## Searching crystals of two elements for a target mean nearest-neighbour distance

Using rMS-RPBEl in VASP 6.6.1, we calculate the mean nearest-neighbour distance of 11 crystals of two elements one by one until we find a value within 0.040 Å of 2.480 Å.

The mean atomic mass is already known for every candidate and is listed below.

| candidate | structure | mean atomic mass (u) |
|---|---|---|
| Ti2C | Fd-3m | 35.91 |
| Nb2N | P-31m | 66.61 |
| GeSn2 | fluorite | 103.35 |
| Ag3Pd | Cu3Au type | 107.51 |
| Sn3Sb | I-42d | 119.47 |
| SiSn | zinc blende | 73.40 |
| Be2Ge | antifluorite | 30.22 |
| PbSe | rock salt | 143.09 |
| PdSe2 | Pa-3 | 88.12 |
| TaMo2 | P4/mmm | 124.28 |
| GeSn3 | I-42d | 107.19 |

For crystals of two elements, previous results indicate that the mean nearest-neighbour distance mostly rises with the mean atomic mass: a higher mean atomic mass tends to mean a larger mean nearest-neighbour distance. The choice of candidate follows this trend.

Starting with Ag3Pd, we obtain 2.861 Å. Since the value is too high, the next choice is Nb2N, whose mean atomic mass of 66.61 u is lower. It yields 2.158 Å. A straight line through the last two results suggests a mean atomic mass near 85.34 u. PdSe2, at 88.12 u, is the nearest remaining candidate and yields 2.484 Å. PdSe2 meets the target with 2.484 Å.